## Finding the share of P replaced by N that gives BaPd2SbP (P4mm) the wanted volume per atom

The question here is at which share of P replaced by N the volume per atom of BaPd2SbP (P4mm) reaches 22.6 Å³, within 0.1 Å³. We answer it with PBEsol calculations in VASP. The available settings are 0, 25, 50, 75 and 100 %, and no others can be run.

Starting at 75 %, we get 21.1 Å³.
That falls short of the target. To see which way to go we need a second run, at 100 %, and it gives 20.6 Å³.
Wrong direction. We go to the other side instead, at 25 %, and get 22.1 Å³.
Going further in the same direction, the run at 0 % gives 22.6 Å³.
That lands within the tolerance, so we are done after four runs.